Objective: the strain along [001] under uniaxial stress at which Sc4InN5 (C2/m) has a transverse strain of 0.32 %, to within 0.03 %. Method: PET-OMat-S+D3(BJ) as implemented in UPET. Calculations are available only at the following settings: -1.6, -0.8, +0.8 and +1.6 %.

The first run, at -0.8 %, gives 0.17 %.

The current value is too low. Since a crystal that is stretched in one direction usually shrinks across it, the next run uses -1.6 % and gives 0.34 %. This meets the target of 0.32 % within tolerance, and the search stops.